The task is to find the biaxial strain in the (0001) plane at which BaMnO3 (R3m) has a mean nearest-neighbour distance of 2.084 Å, to within 0.002 Å. Calculations with PBEsol, run in VASP, are used for this. Calculations are available only at the following settings: 0, +1.5, +3 and +4.5 %.

The first run, at 0 %, gives 2.071 Å. So far the value is too low. It is known that stretching a crystal usually moves its atoms apart. The search therefore moves to +3 %, with the result 2.096 Å. A linear estimate gives about +1.6 %. The next run uses the nearest available setting, +1.5 %, and yields 2.084 Å. This meets the target of 2.084 Å within the tolerance. The search is complete.